The goal is the strain along [11-20] under uniaxial stress at which SiC (P-6m2) has a minimum direct gap of 1.872 eV, to within 0.004 eV. Runs use LDA in CP2K. Only the settings -3, -2, -1 and 0 % are available for runs.

At 0 %, the calculation gives 1.836 eV.

Since the first run already sat at the end of the range and fell short of the target, only settings on one side are left. Next is -2 %: 1.901 eV.

A straight line through the last two runs reaches the target at about -1.1 %. The nearest available setting is -1 %, which gives 1.869 eV.

This meets the target of 1.872 eV within tolerance, and the search ends after three runs in total.